The question is which pressure gives Sr3ZrHfTiO9 (Amm2) a volume per atom of 12.820 Å³, within 0.060 Å³. It was answered by calculations with PET-OMAD-S in UPET. Bear in mind that we can only look at 0, 5, 10 and 20 GPa, since those are the settings for which runs can be done here.

The search begins at 0 GPa, which gives 13.221 Å³. The value so far is too high. Since pressure lowers the volume per atom, the next setting to try is 10 GPa, which gives 12.517 Å³. From the last two runs, a linear estimate places the target at about 5.7 GPa. At 5 GPa, the closest available setting, the result is 12.842 Å³. That is close enough to the target of 12.820 Å³, and the search ends.

The table below lists every run described above, in the order in which they were made.

\begin{tabular}{lr}
\hline
pressure (GPa) & volume per atom (Å³) \\
\hline
0 & 13.221 \\
10 & 12.517 \\
5 & 12.842 \\
\hline
\end{tabular}